Tuning the mean nearest-neighbour distance of Al6CuRu2 (C2/m) by varying the pressure

Using r2SCAN in VASP, we searched for the pressure at which Al6CuRu2 (C2/m) has a mean nearest-neighbour distance of 2.5608 Å, within 0.0020 Å. Only 0, 2.5, 5 and 10 GPa are available as settings for the runs.

The run at 0 GPa gives 2.5743 Å.

It is known that pressure usually brings the atoms closer together. The result so far was too high, so the next setting was 5 GPa. This gave 2.5501 Å.

A straight line through the last two runs points to about 2.8 GPa. The run at 2.5 GPa, the nearest setting, gives 2.5617 Å.

This meets the target within the tolerance. The search required three runs.